At which biaxial strain in the (10-10) plane does the band gap of In2Ag4BrCl5 (P3m1) come to 1.332 eV, within 0.006 eV? I used PBE calculations in CP2K 2026.2 to find out. I can only run the calculation at the following settings: -1, 0, +1 and +2 %.

The first run, at 0 %, gives 1.441 eV. Since the result is too high and one run cannot show the direction, I ran a second calculation at +1 %. The result is 1.387 eV. A straight line through the last two runs reaches the target at about +2.0 %. The nearest setting available is +2 %, which gives 1.330 eV. I accepted this value, since it lies within the tolerance, and made no further runs.

All runs are collected in the following table in the order in which they were carried out.

| strain (%) | band gap (eV) |
|---|---|
| 0 | 1.441 |
| 1 | 1.387 |
| 2 | 1.330 |